### Screening crystals of space group P6_3/mmc that contain silicon by formation energy

The goal is a formation energy of −0.143 eV/atom, within 0.020 eV/atom. The candidates are 9 crystals of space group P6_3/mmc that contain silicon. We calculate them one after the other with PBEsol, using CP2K 2026.2. Earlier calculations give the mean nearest-neighbour distance of each candidate. The table lists them.

```
candidate,mean nearest-neighbour distance (Å)
Ti3SiGe2,2.5668
Ru2Si,2.4762
Ni2Si,2.3145
Pd2Si,2.5336
Ti3SiC2,2.1928
Ti3SiB2,2.2810
IrSiGe,2.5878
Co2Si,2.2857
Pt2Si,2.5093
```

This rule holds for crystals of space group P6_3/mmc that contain silicon in earlier results: if the mean nearest-neighbour distance is larger, the formation energy is mostly higher too. It guides the search. We start with IrSiGe. Its formation energy comes out as 0.528 eV/atom. This is too high. So we pick a crystal with a smaller mean nearest-neighbour distance: Co2Si, with 2.2857 Å. It gives −0.378 eV/atom. The value is below the target. So the next crystal should have a larger mean nearest-neighbour distance. Ni2Si has 2.3145 Å, and it gives −0.558 eV/atom. For Ni2Si, the value went the wrong way. The rule of thumb does not hold here. The mean nearest-neighbour distance is not the only factor. The search goes on. Being below the target, this calls for a larger mean nearest-neighbour distance. The next candidate is therefore Ru2Si, whose mean nearest-neighbour distance of 2.4762 Å leads to −0.144 eV/atom. This is the crystal we were looking for.